Using PBEsol in VASP, candidates from 11 crystals that contain tantalum are calculated in turn to find a formation energy of -0.741 eV/atom, within 0.030 eV/atom. The candidates, with volume per atom as known from earlier calculations:

```
candidate    structure  volume per atom (Å³)
TaCrWN3           P3m1                  9.65
Ca2TaInO6         I4/m                 12.66
Ta4RuOs3            C2                 15.79
ZrTa2C3         I4/mmm                 11.48
Ta3Nb3As4C2      P-3m1                 15.12
ZrHfTa2W2         Pmma                 18.73
TiTaNb2Co8         R3m                 12.05
Ta4V6SiGe        P-3m1                 14.44
TaNbAl12W2        Pmmm                 15.25
TaMo3CN             Cm                 12.36
TaW               P3m1                 17.08
```

For crystals that contain tantalum, earlier calculations found a higher formation energy mostly where the volume per atom is larger. The next candidate is picked on that basis.

TiTaNb2Co8 is calculated first and gives -0.253 eV/atom. That is too high, so the next candidate should have a smaller volume per atom: TaCrWN3, with 9.65 Å³, which gives -0.737 eV/atom. Close enough to -0.741 eV/atom, so this crystal is the one looked for.